The target is a maximum zone-centre phonon frequency without LO shift of 343.9 cm⁻¹, within 2.0 cm⁻¹, among 9 crystals of space group P2_1/m that contain germanium. Each candidate is calculated separately with SevenNet-0 in SevenNet 0.13.0. Earlier calculations supply the following values of bulk modulus:

```
candidate   bulk modulus (GPa)
Pd2SiGe                 117.79
NiRuSiGe                166.54
Pd4Si3Ge                129.36
CoNiSiGe                144.26
Ni4Si3Ge                155.63
NiPd2IrGe2              143.43
PdPtSiGe                126.82
Pt2SiGe                 119.34
NiPdSiGe                138.37
```

Among crystals of space group P2_1/m that contain germanium, a higher bulk modulus mostly goes with a higher maximum zone-centre phonon frequency without LO shift, according to earlier results. The search uses this.

For NiPd2IrGe2, the first candidate, the maximum zone-centre phonon frequency without LO shift is 247.5 cm⁻¹.

The value is too low, so NiRuSiGe is tried next for its higher bulk modulus of 166.54 GPa. It gives 372.6 cm⁻¹.

A straight line through the last two results puts the target at a bulk modulus of about 161.24 GPa. Of the crystals left, Ni4Si3Ge comes nearest (155.63 GPa), and it gives 353.6 cm⁻¹.

Through the last two results, a straight line meets the target near a bulk modulus of 150.06 GPa. CoNiSiGe, with 144.26 GPa, is closest of those left and gives 343.0 cm⁻¹.

Being close enough to 343.9 cm⁻¹, this crystal ends the search.